Which of 14 crystals of four elements has an effective electron mass of 0.357 mₑ, within 0.020 mₑ? The effective electron mass is calculated with LDA in CP2K 2026.2, one candidate at a time. The following table shows the band gap of each candidate. These values come from earlier calculations.

| candidate | structure | band gap (eV) |
|---|---|---|
| Al2BAs2P | I-4m2 | 0.714 |
| In2BrClO2 | Pmm2 | 2.010 |
| Al2GaSb2P | Cm | 0.722 |
| RbLaSn2O6 | I-42m | 1.522 |
| CaMgSi2O6 | R-3 | 5.138 |
| YAl2InN4 | C2/m | 1.843 |
| ZnCd2Br4F2 | I4/mmm | 1.608 |
| Al3Ga5As5P3 | P3m1 | 0.855 |
| Al4Te2SeS | Pm | 0.881 |
| Zn4Te2SeS | P-42m | 0.895 |
| ZnCd2HgS4 | Pm | 0.588 |
| Zn3CdSeS3 | P3m1 | 1.242 |
| InB5P3N3 | Amm2 | 0.300 |
| YInCu2O4 | C2/m | 1.173 |

Among crystals of four elements, a larger band gap usually goes with a larger effective electron mass. The search uses this as a guide.

1. The first candidate is Al4Te2SeS. Its effective electron mass comes out at 0.494 mₑ.
2. That is too high, so the next candidate should have a smaller band gap. The choice is InB5P3N3, whose band gap is 0.300 eV. It gives 0.096 mₑ.
3. Following a straight line through the last two points leads to a band gap of about 0.681 eV. Among the remaining crystals, Al2BAs2P is closest, at 0.714 eV. It yields 0.362 mₑ.

That makes this crystal the answer. It took three runs to find it.